Which of 11 crystals of space group P2/m that contain nitrogen reaches a longitudinal speed of sound of 5.14 km/s, within 0.10 km/s? To answer this, the longitudinal speed of sound is calculated with PET-OMat-S in UPET, one candidate after another.

The table below lists the candidates together with their mean atomic mass, which is already known.

```
candidate   mean atomic mass (u)
Y2ScInN4                    49.2
ScInN2                      46.9
ZrHf5N6                     89.0
ZrHf2C2N                    81.0
CrMo3N4                     49.5
NbCrMo2N4                   49.1
HfTiNbRuN4                  59.5
HfTa2N3                     97.1
HfTi2VN4                    47.6
Zr2Hf3TiN6                  70.8
Y3Sc2AlN6                   39.0
```

For crystals of space group P2/m that contain nitrogen, earlier results indicate that a higher mean atomic mass mostly comes with a lower longitudinal speed of sound. This relation is used to direct the search. The search begins with HfTi2VN4, whose longitudinal speed of sound comes out as 7.58 km/s. The result is too high, so a candidate with a higher mean atomic mass is needed, and HfTa2N3, at 97.1 u, gives 5.17 km/s. It follows that this is the crystal being looked for, found after two runs.